## A search among silicon vacancies for a specified defect formation energy

The aim is to find, among 11 silicon vacancies, a crystal whose defect formation energy is 2.597 eV to within 0.400 eV. Candidates are calculated one after another using MACE-MPA-0 in MACE. For each candidate, the outward shift of the neighbours has already been calculated. These values are as follows.

```
candidate,crystal structure,defect,mean outward shift of neighbours (Å)
Mn2RuSi,F-43m,"Si vacancy, cell of 31 atoms",-0.04
ZrSi3O8,Cmmm,"Si vacancy (site 2 of 2), cell of 23 atoms",0.13
ScVSi2,Pmn2_1,"Si vacancy (next to 4 Sc, 2 Si and 3 V), cell of 31 atoms",-0.03
Mg2SiGeN4,I-4,"Si vacancy, cell of 39 atoms",0.18
MoSi2,P6_222,"Si vacancy, cell of 26 atoms",-0.03
HfTiSi4,P2_1/m,"Si vacancy (site 2 of 4), cell of 23 atoms",0.00
Si5Ge4Sn,Imm2,"Si vacancy (site 4 of 5), cell of 49 atoms",-0.60
Ti3MoSi8,C222,"Si vacancy (next to 5 Si and 5 Ti), cell of 35 atoms",-0.01
Si4Ge5Sn,Imm2,"Si vacancy (site 1 of 2), cell of 29 atoms",-0.55
SiPbC2,P-4m2,"Si vacancy, cell of 31 atoms",0.37
Ta5Si3,P6_3/mcm,"Si vacancy, cell of 31 atoms",-0.01
```

In earlier results for silicon vacancies, the outward shift of the neighbours and the defect formation energy mostly rise together, so that a larger outward shift of the neighbours tends to accompany a higher defect formation energy. This informs the choice of candidate.

The first result, for the Si vacancy in ZrSi3O8, is 11.122 eV.

Being too high, the last result points to a smaller outward shift of the neighbours. The Si vacancy in Si4Ge5Sn, with -0.55 Å, is calculated next and gives 0.864 eV.

The value lies below the target. Moving to a larger outward shift of the neighbours, the next choice is the Si vacancy in Mn2RuSi (outward shift of the neighbours: -0.04 Å), with the result 3.150 eV.

Result: no crystal found. Judging by the results so far and the rule that guided the search, the outward shift of the neighbours of the sought crystal is expected to lie between -0.55 Å and -0.04 Å. No untried candidate lies in this interval. The closest result was 3.150 eV, for the Si vacancy in Mn2RuSi.